For BaSrZr2O6 (Imm2), the biaxial strain in the (010) plane yielding a density of 5.80 g/cm³ to within 0.01 g/cm³ is sought. SevenNet-l3i5+D3(BJ) calculations with SevenNet 0.13.0 are used for this purpose. Only the settings -3, -2, -1 and 0 % were accessible to the calculations.

The search is started at 0 %, where 5.72 g/cm³ is obtained. The current value was too low. Given that stretching a crystal usually lowers its density, a run at −2 % was carried out, and 5.88 g/cm³ was found. The target is estimated at roughly −1.0 % by a straight line through the last two points. The calculation is performed at the nearest available setting, −1 %, giving 5.80 g/cm³. This result is within the tolerance, so the search was concluded.